The task is to find, among 14 crystals of four elements, a crystal whose density is 6.32 g/cm³ to within 0.20 g/cm³. Candidates are computed one by one with SevenNet-l3i5 in SevenNet. As a guide, the following table lists the mean atomic mass of each candidate, which is known beforehand.

| candidate | structure | mean atomic mass (u) |
|---|---|---|
| Ca2SnPBr3 | P4/mmm | 67.08 |
| ZnCu2SiS4 | Pmn2_1 | 43.60 |
| K2NbSbO6 | Amm2 | 38.89 |
| Li6TaNbO16 | C2 | 23.81 |
| Zr2GePbO6 | P4/mmm | 55.83 |
| In6SbAs3P2 | Pm | 91.45 |
| Li2HClO | Pnma | 13.27 |
| LiHf2BiO6 | P4/mmm | 66.89 |
| CoNiRuGe6 | Imm2 | 72.72 |
| K4CuAgP2 | C2/m | 48.72 |
| WMoSi3Ge | Amm2 | 72.78 |
| NaLaHf2O6 | Fm-3m | 61.49 |
| In2Ge2Te4S | Cm | 101.93 |
| La2ScAlO6 | I4/m | 44.58 |

In earlier results for crystals of four elements, candidates with a higher mean atomic mass have mostly had a higher density, which points the search in a useful direction.

1. For the first candidate, CoNiRuGe6, the calculation gives 7.65 g/cm³.
2. That is too high, so next we take a crystal with a lower mean atomic mass: Zr2GePbO6, whose mean atomic mass is 55.83 u. It gives 6.36 g/cm³.

This is the crystal we were looking for, and the search ends here.